The goal is the pressure that brings the change in volume per atom of InAlN2 (Pmn2_1) to -2.711 %, within 0.100 %. We calculate with PBE in VASP 6.6.1. The data set contains runs at 1.5, 3, 4.5 and 6 GPa only.

At 6 GPa, the first calculation yields -3.617 %. The search opens at the extreme setting, and the result falls short of the target. Settings on one side are all that is left, and the next run, at 3 GPa, yields -1.888 %. The last two runs, joined by a straight line, point to about 4.4 GPa. The closest available setting, 4.5 GPa, gives -2.772 %. This lies within the tolerance, so the search stops.